Our goal is a shear modulus of 74.28 GPa, within 3.00 GPa, and the candidates are 10 crystals of space group Pm. Each is calculated separately with PET-OMat-S using UPET. From earlier calculations, we know the volume per atom of each candidate. The values are collected in the table below.

```
candidate,volume per atom (Å³)
Co2Ni8PdPt,11.67
Ta2NbCN2,11.83
LiCuBrCl,22.10
Zr2HfNbW4Si8,15.59
Cs3K9In2As6,36.57
AlAuIr3B7,10.69
HfTi7Si7Ge,15.40
Co3PtSi2Ge2,13.44
Co2Pt2SiSn3,17.72
GaInSbN,23.16
```

Since earlier results for crystals of space group Pm show that a larger volume per atom mostly goes with a lower shear modulus, the volume per atom of each candidate serves as a guide in choosing which one to try. For the first candidate, GaInSbN, the shear modulus is found to be 13.85 GPa. Since the value lies below the target, we turn to a crystal with a smaller volume per atom, namely Co3PtSi2Ge2 with 13.44 Å³, and obtain 73.08 GPa. This crystal is therefore the one the search was looking for.